The search concerns which of 11 gallium-doped crystals that contain silicon has a substitution energy of 0.325 eV to within 0.040 eV. Candidates are evaluated one by one using PBEsol in the unnamed code. Below, the candidates are given with the change in volume per atom known from earlier calculations.

\begin{tabular}{lrrr}
\hline
candidate & crystal structure & defect & change in volume (\%) \\
\hline
NiSi & Pnma & Ga-doped, cell of 32 atoms & 0.604 \\
LaSi2 & I4\_1/amd & Ga-doped, cell of 30 atoms & 0.311 \\
SiC & wurtzite & Ga-doped, −0.75\% biaxial strain in the (0001) plane, cell of 36 atoms & 0.702 \\
ThRh2Si2 & I4/mmm & Ga-doped, cell of 25 atoms & 0.738 \\
TiSiGe & F222 & Ga-doped, cell of 36 atoms & 0.607 \\
WSiGe & I4mm & Ga-doped, cell of 27 atoms & 0.000 \\
Pt2MoSi3 & Pmc2\_1 & Ga-doped, cell of 24 atoms & 0.508 \\
ZrTi3Si8 & Amm2 & Ga-doped, cell of 36 atoms & 0.383 \\
Ti2SiGe & C2/m & Ga-doped, cell of 28 atoms & 0.186 \\
Ni6Pt2Si3Ge & Pm & Ga-doped, cell of 24 atoms & 0.541 \\
MgCu2SiS4 & Pmn2\_1 & Ga-doped, cell of 32 atoms & 1.065 \\
\hline
\end{tabular}

In previous results for gallium-doped crystals that contain silicon, the change in volume per atom and the substitution energy tend to rise together, so a larger change in volume per atom is taken to indicate a higher substitution energy when candidates are selected. For Ga-doped MgCu2SiS4, chosen as the starting candidate, the substitution energy is found to be 0.493 eV. Since this result is too high, a crystal with a smaller change in volume per atom is selected next: Ga-doped ThRh2Si2, with 0.738 %, which gives 0.768 eV. Against the rule of thumb, Ga-doped ThRh2Si2 gives a value further from the target. The change in volume per atom is therefore not the only relevant factor, and further candidates are examined. As the result is too high, Ga-doped Ni6Pt2Si3Ge is calculated next, its change in volume per atom of 0.541 % being smaller. It yields 0.181 eV. Taking a straight line through the preceding two results, a change in volume per atom near 0.589 % is predicted. Among the remaining crystals, Ga-doped NiSi (0.604 %) is nearest and yields 0.358 eV. With this value, the target of 0.325 eV is reached, and this crystal was taken as the answer after four runs.